## Adjusting biaxial strain in the (010) plane to reach a target volume per atom for TiSiO4 (Cmmm)

This section determines the biaxial strain in the (010) plane for which the volume per atom of TiSiO4 (Cmmm) is 9.65 Å³ within 0.03 Å³. All runs use PBE in VASP. Runs are available at -1.6, -0.8, 0, +0.8 and +1.6 % and at no intermediate or further settings.

Starting at −0.8 %, the calculated value is 9.23 Å³. So far the result is too low. From physics, stretching a crystal usually gives it more volume. Accordingly, 0 % was run next, and it gave 9.36 Å³.

A linear estimate based on the last two runs gives +1.78 %. This is rounded to the nearest available setting, +1.6 %, which gives 9.64 Å³. This is sufficiently close to the target of 9.65 Å³, so the search ends after three runs.